Candidates are calculated one after another until one has an ionisation energy of 5.6 eV, within 0.1 eV. The pool holds 10 films with (11-20) faces. The method is AM05 in SIESTA. Before these calculations, all structures were relaxed with PBE. Earlier calculations give the band gap of each candidate. The table lists these values.

```
candidate        crystal structure             film  band gap (eV)
Si2GeSn(11-20)                P3m1  4.1 Å, H-capped          2.578
Ga5SbAs4(11-20)                R3m            6.2 Å          0.344
In5AsP4(11-20)                 R3m            6.4 Å          0.700
Al5As3P2(11-20)                R3m            4.0 Å          2.097
Al3AsP2(11-20)                P3m1            5.9 Å          0.276
Mg4CdSe5(11-20)                R3m            6.4 Å          2.418
CdZnS2(11-20)                 P3m1            6.0 Å          2.478
Al2InSb3(11-20)               P3m1            4.5 Å          1.431
Li3LaSeC(11-20)               P3m1            6.1 Å          1.044
Ga2BiP(11-20)                  R3m            4.2 Å          1.389
```

For films with (11-20) faces, the band gap and the ionisation energy tend to rise together. A larger band gap usually means a higher ionisation energy. The search uses this pattern.

For Ga2BiP(11-20), the first candidate, the ionisation energy is 4.7 eV. A result that is too low calls for a larger band gap. The candidate Mg4CdSe5(11-20) has 2.418 eV. It yields 5.7 eV. With this result the search is complete after two runs. This crystal is the answer.